A value of the biaxial strain in the (0001) plane is looked for at which the mean nearest-neighbour distance of Zn3Cd2SeS4 (R3m) lies within 0.0010 Å of 2.4185 Å. The calculations are done in CP2K with PBE. It should be kept in mind that runs are possible at -3.6, -2.4, -1.2 and 0 % and at no other settings.

To begin with, a calculation is made at 0 %. It gives 2.4268 Å. So far the result is too high. It is known that stretching a crystal usually moves its atoms apart. Accordingly, −1.2 % is tried next, and 2.4223 Å is obtained.

If a straight line is drawn through the last two results, the target is reached at about −2.2 %. The run is made at the nearest available setting, −2.4 %, and gives 2.4154 Å. The target of 2.4185 Å lies between the results for the neighbouring settings −2.4 % and −1.2 %, but neither result is within the tolerance. No setting meets the target. The closest is −2.4 %, with 2.4154 Å. A straight line between the two results reaches the target at about −1.9 %.

For reference, every run made so far is given below, in order.

| strain (%) | mean nearest-neighbour distance (Å) |
|---|---|
| 0 | 2.4268 |
| −1.2 | 2.4223 |
| −2.4 | 2.4154 |